## Thickness of a film with (11-20) faces as a control on the band gap of VGaC2 (R3m)

We search for the thickness of a film with (11-20) faces that brings the band gap of VGaC2 (R3m) to 0.43 eV within 0.01 eV, using LDA in CP2K 2026.2. The structures come from a prior relaxation with PBEsol. Runs are available at 4.9, 6.6, 8.2 and 9.9 Å and at no other setting.

The first run, at 6.6 Å, gives 0.41 eV.

Too low so far. Lacking a direction from a single run, we calculate at 4.9 Å and obtain 0.00 eV.

The wrong direction, then. A run on the other side, at 9.9 Å, returns 0.54 eV.

Since the results at 6.6 Å and 9.9 Å bracket the target, the next run uses 8.2 Å, which lies between them, and yields 0.43 eV.

This is within the tolerance, so the search ends.

The table below lists every run described above, in the order we carry them out.

| thickness (Å) | band gap (eV) |
|---|---|
| 6.6 | 0.41 |
| 4.9 | 0.00 |
| 9.9 | 0.54 |
| 8.2 | 0.43 |